We seek the biaxial strain in the (110) plane at which Li2O (antifluorite) has a band gap of 4.880 eV, to within 0.007 eV. The band gap is calculated with AM05 using Elk. These calculations start from structures relaxed with r2SCAN. Consider only 0, +0.8, +1.6 and +2.4 %, since runs at any other setting are not possible here.

The first run, at 0 %, gives 4.976 eV. The first value is too high, and it was obtained at an end of the range. Only one direction is left. Setting +1.6 % gives 4.878 eV. This lies within the tolerance, and the search ends. Interpolated between the runs, the setting for exactly 4.880 eV is about +1.567 %.